The target was a formation energy of -1.94 eV/atom, within 0.06 eV/atom, among 9 crystals of space group Cc. Calculations used MACE-MPA-0 in MACE, one candidate at a time.

Values of mean nearest-neighbour distance for all candidates were available from earlier calculations and are tabulated below.

<table>
<tr><th>candidate</th><th>mean nearest-neighbour distance (Å)</th></tr>
<tr><td>AlGaO3</td><td>1.80</td></tr>
<tr><td>Ca2MgS3</td><td>2.57</td></tr>
<tr><td>TiSiN2O</td><td>1.72</td></tr>
<tr><td>SiCO4</td><td>1.43</td></tr>
<tr><td>Mg2SiGeO6</td><td>1.76</td></tr>
<tr><td>Ca2MgSe3</td><td>2.69</td></tr>
<tr><td>Ga3AsP2</td><td>2.40</td></tr>
<tr><td>ZrSi2N4</td><td>1.77</td></tr>
<tr><td>Ca2MgTe3</td><td>2.91</td></tr>
</table>

Earlier data on crystals of space group Cc linked a larger mean nearest-neighbour distance with a higher formation energy in most cases. This relation, limited to crystals of space group Cc, directed the search.

First, Ca2MgSe3 was calculated. Its formation energy came out as -1.59 eV/atom.

Since the value exceeded the target, Ga3AsP2 was chosen for its smaller mean nearest-neighbour distance of 2.40 Å. Its result was -0.41 eV/atom.

With Ga3AsP2 the result moved away from the target, contrary to the rule of thumb. More than the mean nearest-neighbour distance was involved, so the search went on. Since the value exceeded the target, TiSiN2O was chosen for its smaller mean nearest-neighbour distance of 1.72 Å. Its result was -1.74 eV/atom.

Above target, so the search moved to a smaller mean nearest-neighbour distance: SiCO4 (1.43 Å) gave -1.96 eV/atom.

It matched -1.94 eV/atom within the tolerance, which identified it as the crystal looked for. The search took four runs.